Among 13 crystals of space group P6_3/mmc, I look for one whose maximum zone-centre phonon frequency without LO shift is 657.23 cm⁻¹ within 20.00 cm⁻¹. Each candidate gets its own PBE calculation in VASP.

The table below lists the mean atomic mass of each candidate, which is already known.

| candidate | mean atomic mass (u) |
|---|---|
| SrAuBi | 164.5 |
| Mg3Ir | 66.3 |
| LiGaC | 29.6 |
| Rb3As | 82.8 |
| MgS2 | 29.5 |
| LiBC | 9.9 |
| Nb2BP | 56.9 |
| ScAgO2 | 46.2 |
| LiAlC | 15.3 |
| Li3Bi | 57.4 |
| YAuO2 | 79.5 |
| InCuO2 | 52.6 |
| Ti3Ga | 53.3 |

In earlier results for crystals of space group P6_3/mmc, the maximum zone-centre phonon frequency without LO shift mostly went down when the mean atomic mass went up. This guides the search.

My first run is for Rb3As, and the result is 94.81 cm⁻¹. That is too low, so I take a crystal with a lower mean atomic mass next: LiBC, whose mean atomic mass is 9.9 u. It gives 1164.95 cm⁻¹. Linear estimate from the last two runs: a mean atomic mass of about 44.5 u. Of those left, ScAgO2 (46.2 u) is nearest and gives 641.15 cm⁻¹. The result lies within the tolerance, so this crystal is the one sought.